The volume per atom is sought at which Sb (diamond) has a pressure of −2.2 GPa, within 0.4 GPa, using calculations with LDA in the unnamed plane-wave code. Runs could be performed at 34.94, 36.528, 38.117, 39.528, 41.293 and 42.674 Å³ and at no other settings.

Starting at 36.528 Å³, the result is 3.5 GPa. The result is too high, and because a smaller volume means a higher pressure, the search moves to 38.117 Å³, where the value is 1.5 GPa. Drawn through the last two runs, a straight line meets the target at about 41.1 Å³. The next run is at 41.293 Å³, the nearest setting, and gives −1.4 GPa. A straight line through the last two runs reaches the target at about 42.2 Å³. The nearest available setting, 42.674 Å³, gives −2.4 GPa. This falls within the tolerance, which concludes the search.